Our task is to find, among 11 crystals that contain caesium, a crystal with a band gap of 1.10 eV, within 0.20 eV. Each candidate gets its own PBEsol calculation in FLEUR. The geometry comes from another method: we relax each crystal structure with PBE before computing anything else. We start with what we have, the mean atomic mass of every candidate:

| candidate | structure | mean atomic mass (u) |
|---|---|---|
| CsBaI3 | cubic perovskite | 130.2 |
| CsRbMg2Cl6 | P-6m2 | 48.0 |
| Cs2InAuBr6 | Fm-3m | 105.7 |
| Cs2HF | R-3m | 71.5 |
| Cs2SnPbI6 | P4/m | 135.3 |
| CsCdI2Cl | Pmmm | 106.9 |
| CsSnBr3 | cubic perovskite | 98.3 |
| CsLi6BiO6 | R-3m | 34.3 |
| Cs2BrCl | P4/mmm | 95.3 |
| CsHg4As3 | P4/mmm | 145.0 |
| Cs2NaLuCl6 | Fm-3m | 67.6 |

If we look at earlier results for crystals that contain caesium, a higher mean atomic mass mostly comes with a smaller band gap. We choose the next candidate with that in mind.

1. The first candidate is CsBaI3, which gives 3.44 eV.
2. Since we're above the target, we try CsHg4As3, with its higher mean atomic mass of 145.0 u. It gives 0.00 eV.
3. We take a linear estimate through the last two results: a mean atomic mass of about 140.3 u. The best match left is Cs2SnPbI6, at 135.3 u, which gives 0.99 eV.

So this is the crystal we are looking for, and we stop after three runs.